For AlP (zinc blende), runs with PBE in CP2K were used to locate the thickness of a film with (110) faces that gives a band gap of 2.323 eV ± 0.050 eV. The search is restricted to the computed settings, namely 3.9, 7.8, 11.7 and 15.6 Å.

A first calculation at 15.6 Å gives 1.281 eV. A value that is too low at the outermost setting leaves only one direction open. This was the outcome of the first run, and the search continued with 11.7 Å, which gave 1.318 eV. The direction was correct, but the target was not yet reached. At 3.9 Å, the result is 2.333 eV. This value lies within the tolerance of the target, and the search stops after three runs.